Calculations with PBEsol in ABINIT are used, one candidate at a time, to find which of 11 crystals that contain oxygen reaches a Fermi velocity of 6.3 ×10⁵ m/s, allowing 0.2 ×10⁵ m/s. What is known beforehand is the mean atomic mass of each candidate, as given below.

| candidate | structure | mean atomic mass (u) |
|---|---|---|
| InAgO | P4/mmm | 79.6 |
| KGaSeO | Pmm2 | 50.9 |
| LiO | zinc blende | 11.5 |
| LiNiO2 | R-3m | 24.4 |
| CaCoO2 | P4/mmm | 32.8 |
| CaFeO2 | P4/mmm | 32.0 |
| AgO | P4_2/mmc | 61.9 |
| GaCuTeO | P3m1 | 69.2 |
| TcO2 | fluorite | 43.0 |
| ZnCuO2 | R-3m | 40.2 |
| NaInO | P4/mmm | 51.3 |

The choice is guided by earlier results for crystals that contain oxygen, in which the mean atomic mass and the Fermi velocity mostly rise together.

1. The first candidate is AgO, with a calculated Fermi velocity of 3.6 ×10⁵ m/s.
2. That is too low, so a crystal with a higher mean atomic mass is chosen next: InAgO, whose mean atomic mass is 79.6 u. It gives 6.4 ×10⁵ m/s.

The value is close enough to the target of 6.3 ×10⁵ m/s, so the search ends with this crystal.